### Tuning the band gap of AgCl (rock salt) by biaxial strain in the (111) plane

The aim was to find the biaxial strain in the (111) plane at which AgCl (rock salt) attained a band gap of 2.38 eV within 0.01 eV. Calculations were performed with G0W0@PBE in ABINIT. The calculations were carried out on structures relaxed with PBE. Only the settings -3, -2, -1 and 0 % were available for the calculations.

A first calculation was performed at 0 % and yielded 2.43 eV.

An extreme setting was used first, and its result was too high. This left settings on one side only. Of these, -1 % was calculated next, with a result of 2.38 eV. This met the target of 2.38 eV within the tolerance, completing the search after two runs.